Among 14 crystals that contain gallium, one with a band gap of 1.344 eV, within 0.100 eV, is sought. Candidates are calculated one at a time with TPSS in VASP. Geometries come from a prior relaxation with PBE.

Each candidate comes with a known mean atomic mass:

| candidate | structure | mean atomic mass (u) |
|---|---|---|
| AlGaPN | R3m | 35.4 |
| AlGaInAs3 | Imm2 | 72.7 |
| GaCu2Ag4Si | R-3m | 82.0 |
| Al4Ga2Sb3As2P | Pm | 66.1 |
| GaIn2SbAs2 | Imm2 | 95.2 |
| Al2GaSb3 | Imm2 | 81.5 |
| GaAuTe2 | P3m1 | 130.5 |
| ScGaO3 | R-3 | 32.5 |
| LuAlGa2O6 | Cm | 43.7 |
| AlGa3As2P2 | R3m | 56.0 |
| Al3Ga2As5 | Imm2 | 59.5 |
| Ga6Sb3As2P | Pm | 80.4 |
| Ga2B3SbN6 | P3m1 | 31.5 |
| ScGa2B3N6 | P3m1 | 25.1 |

Among crystals that contain gallium, a higher mean atomic mass mostly goes with a smaller band gap, according to earlier results. The choice of candidate follows this. Ga2B3SbN6 comes first. Its band gap is 0.000 eV. That lies below the target. Choosing a lower mean atomic mass leads to ScGa2B3N6, at 25.1 u, which gives 1.372 eV. It is therefore the crystal that was sought, and no further candidates need checking.